At which biaxial strain in the (100) plane does the Fermi velocity of Al2CuIr (P4/mmm) reach 6.44 ×10⁵ m/s, within 0.04 ×10⁵ m/s? Calculations with LDA in GPAW answer this. A relaxation with PBE precedes these calculations and supplies the structures. The available runs use -3, -2, -1 and 0 %, and nothing lies in between.

We start at 0 % and obtain 6.52 ×10⁵ m/s.

The search starts at the end of the available range, but the value there is too high. As a result, every remaining candidate lies on one side, and -2 % comes next. It yields 5.76 ×10⁵ m/s.

The target lies between the results at -2 % and 0 %, so the next run is at -1 %, between them. It gives 6.32 ×10⁵ m/s.

The target of 6.44 ×10⁵ m/s lies between the results for -1 % and 0 %, two neighbouring settings, but neither result falls within the tolerance. The closest is 0 %, with 6.52 ×10⁵ m/s. A straight line between the two results reaches the target at about -0.4 %.